Task: among 9 crystals of three elements, find one with a maximum zone-centre phonon frequency without LO shift of 363.88 cm⁻¹ ± 20.00 cm⁻¹. Each candidate is calculated separately with PET-OMat-S+D3(BJ) in UPET 0.3.1.

Previous calculations provide the mean nearest-neighbour distance for each candidate, shown in the table.

| candidate | structure | mean nearest-neighbour distance (Å) |
|---|---|---|
| Y2SeS2 | P-3m1 | 2.60 |
| Ta3B3N8 | Pm | 1.70 |
| Al5BiSb4 | R3m | 2.67 |
| CaMgSi | Pnma | 2.82 |
| TiWO5 | C2 | 1.88 |
| Mg3Se2S | P-6m2 | 2.66 |
| Be2BiI | P3m1 | 2.47 |
| Al8Se5S3 | Cm | 2.38 |
| NaNdS2 | R-3m | 2.85 |

Among crystals of three elements, a larger mean nearest-neighbour distance has mostly gone with a lower maximum zone-centre phonon frequency without LO shift in earlier results, and the search uses this. We start with Al5BiSb4 and obtain 327.87 cm⁻¹. Below the target. Next is Mg3Se2S, whose mean nearest-neighbour distance is smaller at 2.66 Å, with a result of 371.66 cm⁻¹. This is the crystal that was looked for. Total: two runs.